Dependence of the band gap of ZrHfCl8 (P2) on the share of Cl replaced by Br

The aim is to find the share of Cl replaced by Br at which the band gap of ZrHfCl8 (P2) reaches 2.894 eV, within 0.020 eV. Calculations with PBE+D3(BJ) in GPAW 26.7.0 are used to answer this. Calculations are available only at the settings 0, 25, 50, 75 and 100 %.

At 75 %, the first calculation yields 2.854 eV. The value is below the target, and one result alone does not indicate the direction to go. A second run at 25 % gives 3.199 eV. The target lies between the results at 25 % and 75 %, so the next run is made at 50 %, between the two. It gives 2.894 eV. The result falls within the tolerance, which ends the search after three runs.